### A search over crystals that contain zirconium for a given formation energy

The task is to pick out, from 13 crystals that contain zirconium, a crystal whose formation energy is -0.457 eV/atom within 0.100 eV/atom. Each candidate is calculated in turn with LDA, using SIESTA 5.4.2.

Here is the volume per atom of each candidate, as known from earlier calculations:

| candidate | structure | volume per atom (Å³) |
|---|---|---|
| Zr2CN | R-3m | 12.1 |
| SrZrO2 | R3m | 18.1 |
| ZrSi | NiAs type | 19.7 |
| Sr2ZrNbO6 | P4/mmm | 13.3 |
| Zr2SeS3 | P3m1 | 21.7 |
| ZrTiSn2Te8 | P2/m | 28.9 |
| BaZrNbPbO6 | P4mm | 13.7 |
| ZrSe2 | CdI2 type | 23.7 |
| ZrHf3N4 | C2/m | 11.3 |
| ZrHfN2 | P4/mmm | 11.4 |
| ZrSnPb2O6 | P4/mmm | 13.7 |
| ZrWSe4 | Pmn2_1 | 21.4 |
| ZrSe2 | P4_2/nmc | 23.2 |

Earlier results for crystals that contain zirconium show that those with a larger volume per atom mostly have a higher formation energy, so I used that to guide the choice.

First came ZrSe2 (P4_2/nmc). Its formation energy came out at -1.161 eV/atom. That is too low, so the next candidate has a larger volume per atom: ZrTiSn2Te8, with 28.9 Å³. It gave -0.432 eV/atom. With -0.432 eV/atom, ZrTiSn2Te8 meets the target of -0.457 eV/atom. In all, this took two runs.